Among 10 crystals that contain niobium, a crystal with a formation energy of −2.1996 eV/atom, within 0.1000 eV/atom, is sought. Calculations with PBEsol in GPAW are carried out for one candidate after another. For each candidate, the mean nearest-neighbour distance had already been calculated. These values are collected in the table below.

```
candidate           mean nearest-neighbour distance (Å)
Ca2TiNbO6 (P4/mmm)                                2.089
Y2TaNbO8 (P-4m2)                                  2.007
Nb4CoP (P4/mcc)                                   2.540
NbW2Si6 (Fmmm)                                    2.621
TiNbV2S8 (Cmm2)                                   2.304
TiNb3N4 (Pmm2)                                    2.163
NbAl6W (P4/mmm)                                   2.699
Hf2TiNbO8 (Pmmm)                                  2.024
Hf3NbS8 (I-42m)                                   2.454
NbAl5 (R-3c)                                      2.739
```

Earlier results for crystals that contain niobium show that those with a larger mean nearest-neighbour distance mostly have a higher formation energy. This was used to guide the choice of candidates.

1. The search begins with Hf3NbS8, which gives −1.1969 eV/atom.
2. Since the value is too high, a candidate with a smaller mean nearest-neighbour distance is chosen. TiNb3N4 (2.163 Å) gives −1.4702 eV/atom.
3. A crystal with a smaller mean nearest-neighbour distance is required, as the last value is too high. Y2TaNbO8, whose mean nearest-neighbour distance is 2.007 Å, yields −3.2009 eV/atom.
4. A straight line through the last two results puts the target at a mean nearest-neighbour distance of about 2.097 Å. Of the remaining candidates, Ca2TiNbO6 comes closest (2.089 Å), and it gives −3.0182 eV/atom.

For the mean nearest-neighbour distance, the data obtained so far and the rule guiding the search place the wanted crystal between 2.089 Å and 2.163 Å. No untried candidate is found in this range, and the search is therefore closed without a match. Across four runs, the result nearest to −2.1996 eV/atom was recorded for TiNb3N4, at −1.4702 eV/atom.